Which strain along [001] under uniaxial stress gives Ni3CuSn2Bi (Cm) a uniaxial stress of -0.8 GPa, within 0.2 GPa, is determined here by calculations with PBEsol in VASP 6.6.1. Runs could be performed at -2, -1, +1 and +2 % and at no other settings.

Starting at +2 %, the value obtained is 1.2 GPa.

Here the value was too high, and more stretching needs more tensile stress. The next setting chosen on that basis was +1 %, giving 0.7 GPa.

Drawing a straight line through the last two results puts the target near -2.0 %, so the next run is at -2 %, the closest setting available. It gives -2.2 GPa.

A straight line through the last two runs reaches the target at about -0.6 %. The nearest available setting is -1 %, which gives -0.9 GPa.

The result falls within the tolerance, which concluded the search.

Below, each of the runs described in this section is listed in the order in which it was made.

```
strain (%)  uniaxial stress (GPa)
2                             1.2
1                             0.7
-2                           -2.2
-1                           -0.9
```